The question was which of 10 crystals that contain iron had a density of states near the Fermi level of 1.065 states/eV per atom, within 0.030 states/eV per atom. The density of states near the Fermi level was calculated for one candidate at a time with r2SCAN-L in VASP. The structures used here had previously been relaxed with PBEsol.

The mean atomic mass of each candidate was already known and is listed in the following table.

```
candidate  structure  mean atomic mass (u)
Ca2FePbO6       I4/m                  43.9
Sr2FePbO6       I4/m                  53.4
Ga2Fe4Co        R-3m                  60.3
FeCoPdPt        Pmmm                 104.1
Ba2FePbO6      Fm-3m                  63.4
FeCo2Pd       P4/mmm                  70.0
Fe2Ir7         P-31m                 161.9
In2Fe4Co        R-3m                  73.1
FeCo2Pt       P4/mmm                  92.2
FeCo2Ni       P4/mmm                  58.1
```

In selecting candidates, I relied on the trend found earlier for crystals that contain iron: those with a higher mean atomic mass mostly showed a higher density of states near the Fermi level. The search began with FeCo2Pt, which gave 0.836 states/eV per atom. To bring the value up, the search moved to a higher mean atomic mass: FeCoPdPt, with 104.1 u, gave 0.506 states/eV per atom. The calculation for FeCoPdPt did not follow the rule of thumb and led away from the target, so the mean atomic mass was not the only factor. Further candidates were then tried. To bring the value up, the search moved to a higher mean atomic mass: Fe2Ir7, with 161.9 u, gave 1.079 states/eV per atom. With this result the crystal being looked for had been found, after three runs.